The target is a longitudinal speed of sound of 6.9 km/s, within 0.2 km/s, and the candidates are 11 crystals of two elements. Calculations with PET-OMat-S in UPET are run for one of them at a time.

For each candidate the mean nearest-neighbour distance is known from earlier calculations, and the values are as follows.

| candidate | structure | mean nearest-neighbour distance (Å) |
|---|---|---|
| LaCd | CsCl type | 3.410 |
| Ta3Ge5 | Pmmm | 2.652 |
| AgRu3 | Cu3Au type | 2.745 |
| NaAs | P2_12_12_1 | 2.736 |
| AlPt4 | I4/m | 2.703 |
| Si5Ge7 | Cm | 2.403 |
| Mn4N | Pm-3m | 2.029 |
| TaIr3 | Cu3Au type | 2.775 |
| BiSb3 | Fm-3m | 3.333 |
| Co3Ni2 | P-3m1 | 2.467 |
| Al5Mo | R32 | 2.723 |

In earlier results for crystals of two elements, the mean nearest-neighbour distance and the longitudinal speed of sound mostly move in opposite directions: a larger mean nearest-neighbour distance tends to come with a lower longitudinal speed of sound. This informs which candidate we take.

For TaIr3, the first candidate, the longitudinal speed of sound is 5.3 km/s.

We are below the target, so we move to a smaller mean nearest-neighbour distance and take Si5Ge7 (2.403 Å). The result is 5.8 km/s.

That is too low, so we turn to a crystal with a smaller mean nearest-neighbour distance: Mn4N, whose mean nearest-neighbour distance is 2.029 Å. It gives 6.9 km/s.

This crystal satisfies the requirement, and we can stop after three runs.